### On the choice of biaxial strain in the (0001) plane that gives TiSiC2 (R3m) a desired in-plane stress

This section follows a search for the biaxial strain in the (0001) plane that gives TiSiC2 (R3m) an in-plane stress of -4.009 GPa, within 0.800 GPa, the in-plane stress being calculated with PET-MAD-S 1.6+D3(BJ) in UPET 0.3.1. The calculations, however, can be carried out only at the settings -2, -1, +1 and +2 %, and the answer must therefore be sought among these values.

We begin at +2 %, where the calculation gives 7.626 GPa.

It is known that more stretching needs more tensile stress. With the current value too high, this fixes the side on which the search must continue, and the run with +1 % returned 3.998 GPa.

The last two runs, joined by a straight line, suggest that the target is reached at about -1.2 %. We therefore take -1 %, the nearest setting, and obtain -4.519 GPa.

The run at -1 % gives -4.519 GPa, which lies within the tolerance, so -1 % is the answer.